**The effective hole mass of As4Se3S3 (single layer) as a function of strain along a shortest lattice vector under uniaxial stress**

We ask at which strain along a shortest lattice vector under uniaxial stress the effective hole mass of As4Se3S3 (single layer) reaches 0.500 mₑ, within 0.008 mₑ, and answer with PBEsol calculations in VASP. Runs are available at 0, +1, +2 and +4 % and at no other setting.

Our first run uses +1 % and returns 0.544 mₑ.

This is too high, and one run does not show which way to go, so we try +2 % next. It gives 0.570 mₑ.

From the last two runs, a linear estimate puts the target at about -0.7 %. The run at 0 %, the nearest available setting, returns 0.500 mₑ.

The value is close enough to the target, so the search concludes after three runs.

The table that follows summarizes the runs above, ordered as we make them.

```
strain (%)  hole mass (mₑ)
1                    0.544
2                    0.570
0                    0.500
```